For Sr2ZrTiO6 (P4/mmm), which pressure brings the lattice parameter c to 4.0473 Å? We accept a result within 0.0020 Å. Calculations are done with CHGNet 0.3.0+D3(BJ), using the chgnet package. The available settings are 0, 1.5, 3 and 6 GPa. No other values can be run.

We start at 0 GPa. The result is 4.0725 Å. The value so far is too high. Since pressure usually shortens the lattice parameters, the next setting is 3 GPa. It gives 4.0468 Å. This is within the tolerance. The search ends after two runs. To hit 4.0473 Å exactly, the setting would be about 2.94 GPa. This is an interpolation between the runs.